# Searching films that contain carbon for a wanted ionisation energy

The question was which of these 12 films that contain carbon has an ionisation energy of 3.519 eV, give or take 0.080 eV. I ran the candidates one by one with PBEsol in Quantum ESPRESSO 7.5.

From earlier calculations, the candidates have the following band gaps.

```json
[
  {"candidate": "SiSnC2(11-20)", "crystal structure": "R3m", "film": "10.0 Å", "band gap (eV)": 0.40},
  {"candidate": "Si3SnC4(11-20)", "crystal structure": "P3m1", "film": "6.4 Å", "band gap (eV)": 0.76},
  {"candidate": "TiSiGeC(11-20)", "crystal structure": "P3m1", "film": "3.6 Å", "band gap (eV)": 0.24},
  {"candidate": "Si5C(100)", "crystal structure": "Imm2", "film": "3.5 Å", "band gap (eV)": 0.84},
  {"candidate": "VAlC2(11-20)", "crystal structure": "P6_3mc", "film": "6.6 Å", "band gap (eV)": 0.51},
  {"candidate": "SiCO4(110)", "crystal structure": "C222_1", "film": "13.3 Å", "band gap (eV)": 2.88},
  {"candidate": "KCSN(010)", "crystal structure": "Pbcm", "film": "16.4 Å", "band gap (eV)": 4.02},
  {"candidate": "MgPbSeC(11-20)", "crystal structure": "R3m", "film": "3.9 Å", "band gap (eV)": 0.59},
  {"candidate": "Al4C3(11-20)", "crystal structure": "R-3m", "film": "8.3 Å", "band gap (eV)": 0.97},
  {"candidate": "CaC2(110)", "crystal structure": "I4/mmm", "film": "10.8 Å", "band gap (eV)": 1.19},
  {"candidate": "TiSiC2(11-20)", "crystal structure": "P3m1", "film": "4.9 Å", "band gap (eV)": 0.44},
  {"candidate": "LiHC2O2(010)", "crystal structure": "P-1", "film": "9.4 Å", "band gap (eV)": 2.95}
]
```

Earlier results help here. For films that contain carbon, those with a larger band gap mostly show a higher ionisation energy. So the band gap guides the search.

The first run was for SiSnC2(11-20). It gave an ionisation energy of 5.064 eV. The result was above the target. So I went to a smaller band gap and chose TiSiGeC(11-20) (0.24 eV). That gave 3.525 eV. That matches 3.519 eV within the tolerance. This is the one. It took two runs.